### Determination of the biaxial strain in the (0001) plane that yields a target density in MnCoSn2O6 (R3)

The target is a density of 6.55 g/cm³ for MnCoSn2O6 (R3), within 0.02 g/cm³. The corresponding biaxial strain in the (0001) plane is located by a sequence of rigid-ion Morse calculations in LAMMPS. The available runs are restricted to -3, -1.5, 0, +1.5 and +3 %, and no intermediate settings can be computed.

The initial run is made at +1.5 % and yields 6.33 g/cm³. The current value is too low. It is known that stretching a crystal usually lowers its density. The search therefore moves to -1.5 %, which yields 6.56 g/cm³. The result is within the tolerance, so the search is complete after two runs.